To find a crystal among 12 crystals of space group Cm that contain nickel with a density of states near the Fermi level of 0.53 states/eV per atom (within 0.04 states/eV per atom), I calculated candidates one at a time using PBEsol in VASP. The table below lists the volume per atom of each candidate, as known from earlier calculations.

| candidate | volume per atom (Å³) |
|---|---|
| Al2CoNi | 11.8 |
| Al4Co2Ni | 12.1 |
| CoNiRu | 11.5 |
| Fe2CoNiB2 | 8.6 |
| CoNiSnS4 | 17.7 |
| Co4NiCu5 | 10.9 |
| Fe2Ni2Pt | 11.8 |
| Co2Ni | 10.3 |
| CoNiRu2 | 11.9 |
| In4Ni5Sn | 16.2 |
| Ni4SiGe3 | 12.8 |
| ZrNi2GeN4 | 15.1 |

Earlier results for crystals of space group Cm that contain nickel show that those with a larger volume per atom mostly have a lower density of states near the Fermi level, which helps guide the choice.

A first run on Ni4SiGe3 yields 0.36 states/eV per atom.

With the last result too low, CoNiRu follows (volume per atom 11.5 Å³, which is smaller), and it gives 1.30 states/eV per atom.

A straight line through the last two results puts the target at a volume per atom of about 12.6 Å³. Of those left, Al4Co2Ni comes nearest (12.1 Å³), and it gives 0.49 states/eV per atom.

Close enough: this is the crystal that was wanted.